**Films that contain oxygen screened for electron affinity**

Which of 11 films that contain oxygen has an electron affinity of 4.972 eV, within 0.080 eV? The electron affinity is calculated with LDA in GPAW, one candidate at a time. Structure relaxation was done separately, with PBEsol.

For each candidate, the band gap is known from earlier calculations. The table shows these values.

```
candidate       crystal structure                     film  band gap (eV)
Zr3S2O4(001)                    –    8 Å, S at the surface           1.37
Zr4HfO10(100)                I4/m                    8.0 Å           0.79
SnSiO4(100)               P-42_1m                    6.7 Å           1.75
HfSO(001)                   P2_13                   11.3 Å           1.94
ZrHfSeO3(010)                   –  10 Å, Se at the surface           1.82
HfTiO4(100)               P-42_1m                    9.4 Å           2.93
Zr3Se2O4(001)                   –   8 Å, Se at the surface           0.72
ZrTiO4(100)                  Pmma                    7.8 Å           2.38
Hf3Sn2O10(100)                  –   9 Å, Sn at the surface           0.40
Y2O3(0001)                  P-3m1                    5.8 Å           3.86
In4Te3O3(010)                  Cm                    4.2 Å           1.49
```

We rely on a trend seen in films that contain oxygen. There, the electron affinity is mostly smaller when the band gap is larger. The trend applies only to films that contain oxygen.

1. The first candidate is SnSiO4(100). Its electron affinity comes out at 6.054 eV.
2. Too high. Next comes HfTiO4(100), whose band gap is larger at 2.93 eV. Its result is 4.952 eV.

This crystal meets the target. No further candidates are needed.